There are 11 crystals that contain cadmium to choose from, and the one wanted has a volume per atom of 18.4 Å³, to within 0.7 Å³. Its volume per atom is found by calculations with PBEsol in VASP, done for one candidate after another. The table below lists the known mean atomic mass for each of the candidates.

| candidate | mean atomic mass (u) |
|---|---|
| CdHgSeO (P3m1) | 101.99 |
| AlCdCuO3 (P3m1) | 41.82 |
| HfVCd (I4mm) | 113.95 |
| CdSeO4 (Pmn2_1) | 42.56 |
| Ca4CdO5 (Immm) | 35.27 |
| MgZn2Cd3Te6 (P31m) | 104.82 |
| Cd2As2O7 (C2/m) | 44.24 |
| Mg4Cd4Te5Se3 (Pm) | 88.86 |
| Cd4Se3S (P4/mmm) | 89.83 |
| MgCdAg2 (Heusler) | 88.11 |
| Cd6Te5Se (Cm) | 115.95 |

For crystals that contain cadmium, previous calculations suggest that a higher mean atomic mass usually goes together with a larger volume per atom. The search made use of this trend.

1. Cd6Te5Se is calculated first, with a result of 33.2 Å³.
2. This is too high, so the next candidate has a lower mean atomic mass: Cd2As2O7, with 44.24 u. It gives 13.9 Å³.
3. This is too low, so the next candidate has a higher mean atomic mass: Mg4Cd4Te5Se3, with 88.86 u. It gives 31.2 Å³.
4. The result lies above the target, so MgCdAg2 is tried next, as its mean atomic mass is lower (88.11 u). It gives 17.9 Å³.

This matches the target of 18.4 Å³ within the tolerance, so the search among the crystals ends here.